Search for the biaxial strain in the (001) plane at which Mo5B6 (Cmmm) reaches a target volume per atom

Runs with MACE-MPA-0 in MACE 0.3.16 determine at which biaxial strain in the (001) plane the volume per atom of Mo5B6 (Cmmm) comes to 9.65 Å³, within 0.03 Å³. Runs are possible only at the following settings: -3, -1.5, 0, +1.5 and +3 %.

The first run, at 0 %, gives 9.97 Å³. The value so far is too high. Since stretching a crystal usually gives it more volume, the next run uses -1.5 %, which gives 9.80 Å³. Taking the last two runs as a straight line, the target falls at about -2.8 %. The closest setting available, -3 %, yields 9.66 Å³. The result is within the tolerance, and the search stops.